## Which of the films with (100) faces that contain fluorine has the wanted surface energy

The question is which of 9 films with (100) faces that contain fluorine has a surface energy of 0.338 J/m², within 0.010 J/m². I calculated the surface energy with SevenNet-l3i5 in SevenNet, one candidate at a time. For each candidate, the mean nearest-neighbour distance is already available from earlier calculations:

| candidate | crystal structure | film | mean nearest-neighbour distance (Å) |
|---|---|---|---|
| ZnPbPF(100) | P4/nmm | 4.0 Å | 2.323 |
| BaClF(100) | P4/nmm | 8.7 Å | 2.783 |
| Cd2SnF6(100) | I4/mmm | 4.0 Å | 2.221 |
| NaMgF3(100) | Pnma | 5.5 Å | 2.009 |
| CaCdF4(100) | C2/m | 18.7 Å | 2.366 |
| SrZnAsF(100) | P4/nmm | 4.1 Å | 2.446 |
| CrCuF4(100) | Cmmm | 6.8 Å | 2.003 |
| MgZnF4(100) | P-42_1m | 4.7 Å | 1.961 |
| AlFeF5(100) | Immm | 9.0 Å | 1.830 |

For films with (100) faces that contain fluorine, earlier results suggest that those with a larger mean nearest-neighbour distance mostly have a lower surface energy. That helps narrow down which candidate to try. The first candidate is CaCdF4(100), and its surface energy comes out at 0.370 J/m². Too high. Moving to a larger mean nearest-neighbour distance, the next candidate is SrZnAsF(100) (2.446 Å), which gives 0.493 J/m². SrZnAsF(100) went in the opposite direction to what the mean nearest-neighbour distance suggested, so the mean nearest-neighbour distance is only a rough guide. Since the result is above the target, I picked a crystal with a larger mean nearest-neighbour distance, BaClF(100) with 2.783 Å, and got 0.343 J/m². It's within the tolerance, so this is the one. Total: three runs.